ZnGeN2 (R-3m): dependence of the minimum direct gap on biaxial strain in the (0001) plane

Target: a minimum direct gap of 0.904 eV (tolerance 0.005 eV) for ZnGeN2 (R-3m), adjusted through the biaxial strain in the (0001) plane. Method: LDA, FLEUR. Structural relaxation was carried out beforehand with PBEsol. Within this data set, the setting takes the values -1, -0.5, 0, +0.5 and +1 % only.

The initial calculation at 0 % yields 0.951 eV. Too high. With only one run, the direction is unknown, so +0.5 % was tried next. The result is 0.928 eV.

From a straight line through the previous two runs, the target is expected at about +1.02 %. The next run was therefore made at +1 % and gives 0.905 eV. The result agrees with the target of 0.904 eV within the tolerance, so no further runs were made.

All runs are summarized in the table below, in the sequence in which they were carried out.

| strain (%) | minimum direct gap (eV) |
|---|---|
| 0 | 0.951 |
| 0.5 | 0.928 |
| 1 | 0.905 |